Using r2SCAN in GPAW 26.7.0, runs on SnS2 (I-42d) are made at several values of thickness of a film with (110) faces until the band gap comes to 1.923 eV, within 0.006 eV. The accessible settings are limited to 7.8, 9.7, 11.7 and 13.6 Å, and the answer is therefore confined to these values.

At 7.8 Å, the result was 2.012 eV. Because the first run was made at the extreme setting and its result was too high, the search can proceed in one direction only. The run at 11.7 Å followed and gave 1.927 eV. The target is reached at 11.7 Å, with 1.927 eV, after two runs.